The question in this section is which of 12 tin-doped crystals has a substitution energy of 1.126 eV, to within 0.200 eV. The substitution energy was calculated one candidate at a time with PBEsol in VASP 6.6.1.

The change in volume per atom of each candidate is already known from earlier calculations and is listed in the table below.

\begin{tabular}{lrrr}
\hline
candidate & crystal structure & defect & change in volume (\%) \\
\hline
Al5As2P3 & R3m & Sn-doped, cell of 40 atoms & 1.2 \\
Hf2TiN3 & I4/mmm & Sn-doped, cell of 30 atoms & 0.9 \\
Ga2In5P7 & Imm2 & Sn-doped, cell of 28 atoms & 1.1 \\
FeSbO3 & R3c & Sn-doped, cell of 30 atoms & -2.6 \\
AlGa2In2As5 & R3m & Sn-doped, cell of 30 atoms & 0.8 \\
Al4SbP3 & P-43m & Sn-doped, cell of 32 atoms & 0.1 \\
AlB2AsP2 & Imm2 & Sn-doped, cell of 30 atoms & 1.3 \\
GaIn2Sb2As & P3m1 & Sn-doped, cell of 24 atoms & -0.2 \\
GaAlAs2 & R3m & Sn-doped, cell of 28 atoms & 2.6 \\
In5BP2N4 & P3m1 & Sn-doped, cell of 36 atoms & 0.6 \\
ZrTiCN & R3m & Sn-doped, cell of 28 atoms & 0.3 \\
ScInO3 & R3c & Sn-doped, cell of 40 atoms & 0.6 \\
\hline
\end{tabular}

Previous results indicate that, for tin-doped crystals, those with a larger change in volume per atom tend to have a higher substitution energy as well. I used this to select the candidates.

The first candidate is Sn-doped AlGa2In2As5, and its substitution energy comes out as 0.654 eV. The result falls short of the target, so Sn-doped Ga2In5P7 was chosen for its larger change in volume per atom (1.1 %). It gives 1.055 eV. Since this is within the tolerance, the search ended here with the crystal that was being looked for, having needed two runs.